Which of 11 crystals of two elements has a density of 2.74 g/cm³, within 0.40 g/cm³? I calculated the density with SCAN in GPAW, one candidate at a time. For all candidates, the mean atomic mass was known beforehand. It is listed here.

```
candidate     structure  mean atomic mass (u)
RbAu5            P6/mmm                 178.4
Al2Ru            I4/mmm                  51.7
NbN           NiAs type                  53.5
SiGe           wurtzite                  50.4
SrAu5            P6/mmm                 178.7
Li2Se      antifluorite                  31.0
NbGe3             Pm-3n                  77.7
TaP             WC type                 106.0
TaN           rock salt                  97.5
B2Te5              I4/m                  94.2
WMo                R-3m                 139.9
```

Among crystals of two elements, earlier results show that those with a higher mean atomic mass mostly have a higher density. I used this to guide the choice.

I started with TaP, which gives 11.29 g/cm³.

That is too high, so I turned next to a crystal with a lower mean atomic mass: Li2Se, whose mean atomic mass is 31.0 u. It gives 2.86 g/cm³.

This is the crystal sought, with a value that matches 2.74 g/cm³ within the tolerance.